Consider 10 crystals that contain molybdenum. Using PBEsol in GPAW 26.7.0, we calculate the Fermi velocity candidate by candidate until one reaches 4.90 ×10⁵ m/s within 0.10 ×10⁵ m/s.

We start from what earlier calculations have already established, namely the mean nearest-neighbour distance of each candidate, given in the table that follows.

\begin{tabular}{lrr}
\hline
candidate & structure & mean nearest-neighbour distance (Å) \\
\hline
TaMo3 & R-3m & 2.73 \\
Al2CoMo & P4/mmm & 2.51 \\
Co2RhMo & P3m1 & 2.51 \\
WMoSi2 & P-3m1 & 2.50 \\
MoN & I4/mmm & 2.06 \\
TiMoH & Cm & 1.86 \\
Co3Mo & P-6m2 & 2.47 \\
NbMo & R-3m & 2.71 \\
TiMo & CsCl type & 2.71 \\
TiTaMo2 & P4/mmm & 2.74 \\
\hline
\end{tabular}

For crystals that contain molybdenum, earlier results indicate that mean nearest-neighbour distance and Fermi velocity mostly rise together: those with a larger mean nearest-neighbour distance tend to have a higher Fermi velocity. We let this steer the search. We start with TiMoH, for which the calculation gives 3.52 ×10⁵ m/s. This is too low, so we turn to a crystal with a larger mean nearest-neighbour distance: MoN, whose mean nearest-neighbour distance is 2.06 Å. It gives 4.90 ×10⁵ m/s. The result meets the condition, so this is the crystal sought, found after two runs.